Let's find the strain along [110] under uniaxial stress at which the minimum direct gap of SiO2 (rutile) hits 4.71 eV, within 0.01 eV. We use FLEUR MaX-R8.1 with LDA (VWN) for each run. These calculations use structures that were relaxed with a different method, PBE. Keep in mind that runs are possible only at -1.2, 0, +1.2 and +2.4 %, and at no other setting.

We begin at 0 %, which gives 4.82 eV. That is too high, and from one run we can't tell which way to go. So we try +2.4 % as well, which gives 4.62 eV. From the last two runs, a linear estimate says about +1.3 %. We go to +1.2 %, as close as we can get, and the result is 4.71 eV. Close enough, so no further runs are needed.